The task is to find a crystal with a longitudinal speed of sound of 3.862 km/s, within 0.090 km/s. There are 15 crystals of space group Cm that contain sulfur to choose from. We calculate them one by one with PET-MAD-S 1.6 in UPET 0.3.1. For each candidate we already know the mean atomic mass:

| candidate | mean atomic mass (u) |
|---|---|
| Zn2CdHgS4 | 72 |
| CdHg4Te4S | 146 |
| Hg4TeS3 | 128 |
| Hg4Se3S | 134 |
| Mg5Zn3Se4S4 | 48 |
| SnPb5Se3S3 | 124 |
| In2TeS | 97 |
| Ga4Te2Se3S | 80 |
| Cd4TeS3 | 84 |
| Zn4TeS3 | 61 |
| Cd7Te5SeS | 110 |
| Mg6Se5S | 48 |
| Zn7Te5SeS | 86 |
| Sn4TeSe2S5 | 77 |
| TaNbW2S5O3 | 71 |

We choose the next candidate with a rule from earlier results. For crystals of space group Cm that contain sulfur, the longitudinal speed of sound is mostly lower when the mean atomic mass is higher.

First we calculate Cd4TeS3. Its longitudinal speed of sound is 3.757 km/s.

This lies below the target. So we move to a lower mean atomic mass. Ga4Te2Se3S has 80 u and gives 3.354 km/s.

This goes against our guide. The result for Ga4Te2Se3S is further from the target. Clearly the mean atomic mass does not decide everything. The search goes on. Since the value is too low, I choose a crystal with a lower mean atomic mass, namely Zn4TeS3 at 61 u. Its result is 4.778 km/s.

The straight line through the last two results reaches the target at a mean atomic mass of about 73 u, and Zn2CdHgS4 (72 u) is closest among those left. It gives 4.158 km/s.

Linear estimate puts the mean atomic mass at about 77 u, so Sn4TeSe2S5 (77 u) is next. It gives 3.861 km/s.

It is within the tolerance, so the search ends with this crystal.